Search over strain along [1-100] under uniaxial stress for a chosen volume per atom of Ba3SrNb2O9 (P6_3/mmc)

Goal: a volume per atom of 16.372 Å³ for Ba3SrNb2O9 (P6_3/mmc), within 0.009 Å³, by adjusting the strain along [1-100] under uniaxial stress. All runs use PBEsol in VASP. In this workflow I am limited to the settings -1.5, -0.75, 0, +0.75 and +1.5 %.

My first run is at +1.5 % and gives 16.518 Å³. The value so far is too high. Since stretching a crystal usually gives it more volume, I moved to +0.75 %, which gave 16.471 Å³. A linear estimate from the last two runs puts the target near -0.83 %, so I run at -0.75 %, the closest setting available. It gives 16.377 Å³. With that, the target is met and no further runs are needed.